Using the unnamed code at the r2SCAN level, I search for the strain along [110] under uniaxial stress that brings the density of CdGeAs2 (I-42d) to 5.554 g/cm³, with a tolerance of 0.007 g/cm³. Calculations were feasible at -3, -1.5, 0, +1.5 and +3 % and at no other setting.

At 0 %, the first calculation yields 5.504 g/cm³. At this point my result was too low. It is known that stretching a crystal usually lowers its density, so the next setting I chose was -3 %, and it yielded 5.575 g/cm³. A linear estimate from the last two points gives about -2.1 %. I therefore run at -1.5 %, the nearest available setting, and get 5.538 g/cm³. I end this search without a suitable setting. The target of 5.554 g/cm³ falls between the results of the neighbouring settings -3 % and -1.5 %, and both lie outside the tolerance. The better of them is -1.5 %, giving 5.538 g/cm³. A straight-line estimate between them puts the target near -2.1 %.

The table below lists all runs described above, in the order in which I performed them.

```
strain (%),density (g/cm³)
0,5.504
-3,5.575
-1.5,5.538
```